AlAgS2 (P3m1): choosing the share of Al replaced by Ga to reach a target band gap

For AlAgS2 (P3m1), we search for the share of Al replaced by Ga that brings the band gap to 0.98 eV within 0.05 eV. Each run is a PBEsol calculation in VASP. We can run the calculation at 0, 33.3, 66.7 and 100 %, and at no other setting.

At 33.3 %, the first calculation gives 1.33 eV. The value is above the target. With only one point we cannot tell the direction, so we try 0 % next and get 1.79 eV. From the last two runs, a linear estimate gives about 59 %. At 66.7 %, the nearest available setting, the result is 0.95 eV. Since this is within the tolerance, we stop here.